We have 10 crystals of three elements and want the one with a maximum atomic spin moment of 4.5 μB, allowing 0.2 μB. The maximum atomic spin moment is calculated with PBE+U in VASP 6.6.1 for one candidate at a time. The following table shows the volume per atom for all candidates, known from earlier calculations.

```
candidate          volume per atom (Å³)
ScMn2O4 (Imma)                    12.22
Gd3FeCo (C2/m)                    23.81
BaCrO3 (P-3m1)                    13.06
Gd5Zn2Sn (I4/mcm)                 27.48
Mn2SbO4 (P-1)                     15.49
Nb2Ni3O8 (C2/c)                   11.26
Na7GdIn4 (C222_1)                 30.08
Rb3MnF6 (P-1)                     19.39
Eu2In16Ni7 (Cmmm)                 21.06
GdAlO3 (Pnma)                     10.68
```

Earlier results for crystals of three elements show that those with a larger volume per atom mostly have a larger maximum atomic spin moment. We use this to guide the choice. Starting with Na7GdIn4, we get a maximum atomic spin moment of 7.1 μB. Too high. Next is Eu2In16Ni7, whose volume per atom is smaller, at 21.06 Å³. Its result is 6.7 μB. The result is above the target. We therefore pick a crystal with a smaller volume per atom, BaCrO3 (13.06 Å³), and get 2.9 μB. From a linear estimate based on the last two runs, the target should lie at a volume per atom near 16.43 Å³. The closest candidate left is Mn2SbO4, with 15.49 Å³. Its result is 4.6 μB. At 4.6 μB, the result for Mn2SbO4 meets the target of 4.5 μB. In total, four runs were made.